### Candidates from crystals of four elements for a required shear modulus

Aim: among 11 crystals of four elements, find one with a shear modulus of 112 GPa (tolerance 2 GPa). Each candidate is calculated in turn with SevenNet-l3i5+D3(BJ), using SevenNet 0.13.0.

Table of volumes per atom for the candidates, taken from earlier calculations:

| candidate | structure | volume per atom (Å³) |
|---|---|---|
| HfTiZn2O6 | R3 | 11.0 |
| SiGe2SnO8 | Immm | 9.8 |
| Mg2HfTiO6 | R3 | 10.9 |
| ScAlCu2O4 | P-3m1 | 11.3 |
| Sr5Ta2Nb2O15 | P-3m1 | 13.5 |
| TiPtSe2S2 | Pm | 19.3 |
| MgCdGe2O6 | R3 | 10.7 |
| LaY2ScO6 | R3 | 14.2 |
| In8Te3Se3S2 | Pm | 31.1 |
| Bi2Sb2Te5S | Cm | 31.0 |
| Mg3Cd3Se2S4 | Cm | 19.6 |

For crystals of four elements, a larger volume per atom has mostly gone with a lower shear modulus in earlier results. This guides the choice here. Run 1: HfTiZn2O6, with a shear modulus of 70 GPa. That is below the target. Moved to a smaller volume per atom with SiGe2SnO8, at 9.8 Å³. Result: 112 GPa. This crystal meets the target of 112 GPa. Search ended after two runs.